**Setting the lattice parameter a of TaSbS4 (Cm) by pressure**

At which pressure does the lattice parameter a of TaSbS4 (Cm) reach 11.4362 Å, within 0.0300 Å? Calculations with PBE+D3(BJ) in VASP 6.6.1 are used to find out. The available settings are limited to 0, 1.5, 3 and 4.5 GPa.

At 0 GPa, the first result is 12.0256 Å. 1.5 GPa comes next, because the value is too high and pressure usually shortens the lattice parameters. This run gives 11.7142 Å. A linear estimate from the last two runs points to about 2.8 GPa. The closest setting we can use is 3 GPa, and it gives 11.5013 Å. Since the last step helped but fell short, we continue to 4.5 GPa. The result is 11.3464 Å. The target of 11.4362 Å lies between what 3 GPa and 4.5 GPa give, and those two are neighbours, so no setting remains to try. Neither result is within tolerance. The best available is 3 GPa with 11.5013 Å, and linear interpolation suggests about 3.6 GPa.

All of the runs above appear in the following table, in order of execution.

```
pressure (GPa)    a (Å)
0               12.0256
1.5             11.7142
3               11.5013
4.5             11.3464
```